Screening crystals that contain manganese for a target net spin moment per atom

The task is to find, among 14 crystals that contain manganese, one whose net spin moment per atom is 0.358 μB to within 0.070 μB. Each candidate is calculated separately with r2SCAN in VASP 6.6.1. The geometry of each crystal was taken from a previous relaxation with PBE.

Earlier calculations give the density of states near the Fermi level of each candidate, as listed in the table below.

<table>
<tr><th>candidate</th><th>structure</th><th>DOS within 0.2 eV of the Fermi level (states/eV per atom)</th></tr>
<tr><td>Mn2Al4GaNi</td><td>Pmmm</td><td>0.36</td></tr>
<tr><td>MnFe4Ni3Pt2</td><td>P4mm</td><td>0.69</td></tr>
<tr><td>MnFe6Pt</td><td>Cmmm</td><td>0.56</td></tr>
<tr><td>MnFeNi2</td><td>I-4m2</td><td>0.45</td></tr>
<tr><td>MnCu2SnS4</td><td>I-42m</td><td>0.03</td></tr>
<tr><td>MnCo3</td><td>P-6m2</td><td>0.71</td></tr>
<tr><td>Rb2MnAuCl6</td><td>P-3m1</td><td>0.40</td></tr>
<tr><td>Ba2MnCoO6</td><td>P4/mmm</td><td>0.49</td></tr>
<tr><td>YMnAs2</td><td>P4/nmm</td><td>0.34</td></tr>
<tr><td>CaMnSi</td><td>P4/nmm</td><td>0.66</td></tr>
<tr><td>Y2MnCrO6</td><td>P-6m2</td><td>0.13</td></tr>
<tr><td>Mn3Fe3Sn2N2</td><td>P-4m2</td><td>0.80</td></tr>
<tr><td>Mn6AlBSb</td><td>P-6</td><td>0.55</td></tr>
<tr><td>MnFeCoPt</td><td>P4mm</td><td>0.45</td></tr>
</table>

Earlier results for crystals that contain manganese show that those with a higher density of states near the Fermi level mostly have a larger net spin moment per atom. This guides the choice.

1. The first candidate is Ba2MnCoO6, with a net spin moment per atom of 0.697 μB.
2. To bring the value down, we pick a crystal whose density of states near the Fermi level is lower: Rb2MnAuCl6, at 0.40 states/eV per atom. The result is 0.401 μB.

No further crystals need to be checked, since this one is within the tolerance of the target.